### Screening crystals of space group Fmm2 by shear modulus

To find a crystal with a shear modulus of 15.87 GPa (within 3.00 GPa) among 11 crystals of space group Fmm2, I ran PET-OMat-S calculations in UPET, one candidate after another. From earlier calculations, the volume per atom of each candidate is as follows:

```
candidate      volume per atom (Å³)
Li2Cd2Pd3Pt9                   15.5
HfTiTaAl9                      16.3
TiTa3Si2                       16.0
ZnIn2Te2Se2                    32.0
MnFeNi                         11.3
Co3Ni2CuRh2                    12.0
Li6Zn2Ir6GeSn                  14.0
Hf2Si2Ge3C                     18.9
Al6Ag2As3PTe4                  26.9
AlGaIn2Sb4                     33.2
Al3GaPd2                       16.6
```

I chose candidates with one trend in mind: in earlier results for crystals of space group Fmm2, those with a larger volume per atom tend to have a lower shear modulus.

First up was Al6Ag2As3PTe4, at 20.95 GPa. Since the result is above the target, I picked ZnIn2Te2Se2, whose volume per atom is larger, at 32.0 Å³. It came out at 15.34 GPa. So this is the crystal in question, and the search ended after two runs.